For HfSiO4 (Cmmm), the biaxial strain in the (001) plane is sought at which the minimum direct gap amounts to 3.35 eV, with a tolerance of 0.01 eV. Calculations with HSE06 in VASP 6.6.1 serve to find it. Prior to these calculations, the structures had been relaxed with PBE. The settings open to calculation are restricted to -1.2, 0, +1.2 and +2.4 %.

The starting point is +2.4 %, for which 3.29 eV is found. A value that is too low was obtained in the first run, which used the end point of the range of settings. The remaining settings all lie on one side of it, and 0 % is taken next. It gives 3.44 eV. If the last two runs are joined by a straight line, the target is reached at about +1.4 %. The nearest setting that can be used is +1.2 %, where the value is 3.36 eV. The tolerance is thereby met, and no further runs are needed.